**Films with (100) faces: which one has the wanted ionisation energy**

This search covers 12 films with (100) faces. The goal is an ionisation energy of 8.857 eV, within 0.100 eV. Each candidate is calculated in turn with r2SCAN in the unnamed plane-wave code. The table below lists the mean nearest-neighbour distance of each candidate. These values come from earlier calculations.

| candidate | crystal structure | film | mean nearest-neighbour distance (Å) |
|---|---|---|---|
| Cu2GeS3(100) | Imm2 | 3.7 Å | 2.18 |
| SnO2(100) | rutile | 7.2 Å | 2.02 |
| AlGa4P5(100) | Imm2 | 3.9 Å | 2.28 |
| LiLaTiO4(100) | P4/nmm | 5.6 Å | 2.00 |
| LaTaO4(100) | I-4m2 | 8.0 Å | 1.99 |
| Li2GeO3(100) | Cmc2_1 | 14.5 Å | 1.79 |
| SrS3(100) | Aea2 | 10.1 Å | 2.30 |
| Ba2SnPbO6(100) | I4/m | 11.8 Å | 2.17 |
| GeO2(100) | rutile | 6.6 Å | 1.84 |
| Zn2CdTe3(100) | I-4m2 | 11.0 Å | 2.65 |
| In2CuAgTe2Se2(100) | C2 | 15.2 Å | 2.55 |
| CsRb4Ca2As3(100) | I4/mmm | 10.9 Å | 3.29 |

Earlier results for films with (100) faces show a trend. Those with a larger mean nearest-neighbour distance mostly have a lower ionisation energy. This trend guides the choice of candidates.

The first crystal tried is LiLaTiO4(100), with an ionisation energy of 4.750 eV.

The last result is too low. A smaller mean nearest-neighbour distance should help, so GeO2(100) (1.84 Å) is calculated. It gives 8.871 eV.

This crystal meets the target. No further candidates were checked.